At which biaxial strain in the (001) plane does the volume per atom of Pt3Rh (Cu3Au type) reach 14.772 Å³, to within 0.020 Å³? Calculations with PBEsol in the unnamed code are used to find out. The choice of settings is limited to -1.2, 0, +1.2 and +2.4 %, and no further values can be calculated.

Starting at 0 %, we obtain 14.646 Å³.
The current value is too low. It is known that stretching a crystal usually gives it more volume, so the appropriate next step is +2.4 %, for which the value is 14.897 Å³.
From the last two runs, a linear estimate places the target near +1.2 %. The run at +1.2 %, the nearest available, yields 14.775 Å³.
The result falls within the tolerance, so no further runs are needed. In all, three runs were made.